Using PBEsol in VASP, we searched for the share of Ge replaced by Si at which the formation energy of Pt3Ge2 (Cmcm) came to -0.606 eV/atom, within 0.010 eV/atom. Runs were possible only at the settings 0, 25, 50, 75 and 100 %, so the calculations were limited to these values.

I started at 25 %, which gave -0.504 eV/atom.
The value was above the target. Since one run could not show the direction, a second run was made at 75 %, which gave -0.639 eV/atom.
Because the target lay between the values at 25 % and 75 %, the next run was placed at 50 %, in between, and it gave -0.586 eV/atom.
Although the target of -0.606 eV/atom fell between the results of 50 % and 75 %, neither of these neighbouring settings came within the tolerance, so the search found no setting. The nearest result was -0.586 eV/atom, obtained with 50 %. Linear interpolation placed the target at roughly 59 %.